Which of the 10 crystals of space group Cm that contain sulfur has a Young's modulus of 35 GPa, to within 2 GPa? The Young's modulus is calculated for one candidate at a time with PET-MAD-S 1.6+D3(BJ) in UPET. Each candidate's volume per atom has already been calculated. The values are summarised in the table below.

\begin{tabular}{lr}
\hline
candidate & volume per atom (Å³) \\
\hline
Zn3TeSeS & 23.0 \\
Sb4TeSe3S2 & 27.2 \\
In4TeSeS2 & 29.5 \\
Li6La2SeC2S & 14.9 \\
Ga3Se2S & 23.4 \\
Mo4TeSe4S3 & 20.2 \\
AlGa2Tl3Se3S3 & 25.7 \\
Zn4TeSeS2 & 22.0 \\
In3Se2S & 28.3 \\
WMoTeS3 & 19.7 \\
\hline
\end{tabular}

In earlier results for crystals of space group Cm that contain sulfur, crystals whose volume per atom is larger mostly have a Young's modulus that is lower. This trend steers the search. The first candidate is Mo4TeSe4S3, with a calculated Young's modulus of 72 GPa. Since the value is too high, Sb4TeSe3S2 is tried next because of its larger volume per atom of 27.2 Å³. Its result is 35 GPa. This is the crystal the search was looking for, so it ends here.